Among 11 crystals that contain nitrogen, find one with an effective electron mass of 0.38 mₑ (tolerance 0.01 mₑ). Calculations: PBEsol in GPAW 26.7.0, one candidate per run. All structures had been relaxed with r2SCAN before these runs.

The band gap of every candidate is already known from previous calculations:

```
candidate	band gap (eV)
Si2SnN4 (Pm)	2.185
ScInN2 (P3m1)	1.377
Si4GeSnN8 (Pm)	2.796
GaInN2 (P3m1)	0.308
YScGa2N4 (I-4)	2.477
YAlGa2N4 (I-4)	2.018
Hf5SiN8 (F-43m)	0.868
Ti5SiN8 (F-43m)	0.362
YGa2InN4 (I-4)	1.326
YScInN3 (C2/m)	0.853
InBN2 (P3m1)	0.880
```

Earlier results for crystals that contain nitrogen show that a larger band gap mostly goes with a larger effective electron mass, which guides the choice here.

Starting with Hf5SiN8: 0.25 mₑ. Too low. A larger band gap should help, so the next candidate is ScInN2, with a band gap of 1.377 eV. It gives 0.19 mₑ. That went against the rule of thumb: ScInN2 is further from the target, so more than the band gap matters. As the value fell short of the target, YScGa2N4, whose band gap is larger at 2.477 eV, was calculated next and gave 0.61 mₑ. A linear estimate from the last two points gives a band gap of about 1.875 eV. YAlGa2N4 (2.018 eV) is nearest and gives 0.25 mₑ. By a linear estimate the target needs a band gap of about 2.184 eV. I ran Si2SnN4 (2.185 eV), the nearest remaining, and got 0.39 mₑ. That is the one, so no further candidates need to be checked.